# Density among crystals that contain hafnium

Task: pick out, from 9 crystals that contain hafnium, one with a density of 12.70 g/cm³ (within 0.20 g/cm³). The density comes from r2SCAN runs in VASP, one crystal per run.

We start from the mean atomic mass, which is known for all candidates:

| candidate | structure | mean atomic mass (u) |
|---|---|---|
| HfMoC2 | R-3m | 74.62 |
| Sr3HfSn2O9 | P4/mmm | 54.85 |
| HfTi2SiO8 | Pm | 35.86 |
| Zr3HfSe8 | P-4m2 | 90.33 |
| HfCo2 | cubic Laves | 98.79 |
| HfGeO4 | P2_1/c | 52.52 |
| Y4ZrHfO10 | Amm2 | 49.08 |
| BaHfN2O8 | P-3m1 | 39.32 |
| Hf3SnO8 | Cmmm | 65.18 |

We use a rule from earlier results for crystals that contain hafnium. A higher mean atomic mass usually comes with a higher density. This guides the choice.

The first candidate is BaHfN2O8. Its density comes out at 4.89 g/cm³. A higher mean atomic mass should bring the value up. So we try HfCo2, at 98.79 u. The result is 12.58 g/cm³. That is the crystal we wanted. It took two runs.